Finding the share of In replaced by Al at which Ga2In3P5 (I-4m2) reaches the wanted mean nearest-neighbour distance

For Ga2In3P5 (I-4m2), I look for the share of In replaced by Al at which the mean nearest-neighbour distance comes to 2.45 Å, within 0.01 Å, using PBE in the unnamed code. The available runs cover 0, 33.3, 66.7 and 100 %, with nothing in between.

Starting at 0 %, I get a value of 2.48 Å. The first run was made at an extreme of the available settings, and the value obtained was too high. Only the settings on one side therefore remain, and 66.7 % is taken next. It gives 2.41 Å. A straight line through the last two results points to about 29 %. I run 33.3 %, the closest setting available, and it gives 2.45 Å. That is within the tolerance, and the search stops here.

For reference, this table collects every run from the text above, in the order in which I ran them.

| share replaced (%) | mean nearest-neighbour distance (Å) |
|---|---|
| 0 | 2.48 |
| 66.7 | 2.41 |
| 33.3 | 2.45 |